The task is to find the strain along [100] under uniaxial stress that puts the density of Zn2Hg2TeSe3 (Pm) at 6.85 g/cm³, with a tolerance of 0.01 g/cm³. We calculate with r2SCAN, using the unnamed code. The available settings are -2.4, -1.2, 0, +1.2 and +2.4 %. There are no runs at any other setting.

The first run is at +1.2 % and gives 6.76 g/cm³. The value so far is too low. Since stretching a crystal usually lowers its density, the next setting to try is 0 %, on the side that this points to. It gives 6.79 g/cm³. Draw a straight line through the last two points: it hits the target near -2.4 %. We take -2.4 %, the closest setting, and get 6.85 g/cm³. That is close enough to 6.85 g/cm³, within the tolerance, so the search ends after three runs.